Sought here is the pressure at which SiO2 (rutile) attains an elastic constant C11 of 466.3 GPa, within 2.0 GPa, as calculated with PBEsol in Quantum ESPRESSO. For this search, the permitted settings are 0, 2, 4 and 8 GPa and no others.

Starting at 0 GPa, the calculation yields 420.2 GPa. Because the opening run already used the outermost setting and came out too low, the search could move in one direction only. The next run used 4 GPa, with the result 443.8 GPa.

A straight line through the last two runs reaches the target at about 7.8 GPa. The nearest available setting is 8 GPa, which gives 465.2 GPa. With this, the search is complete after three runs.

All runs described above are listed below in the order in which they were made.

| pressure (GPa) | C11 (GPa) |
|---|---|
| 0 | 420.2 |
| 4 | 443.8 |
| 8 | 465.2 |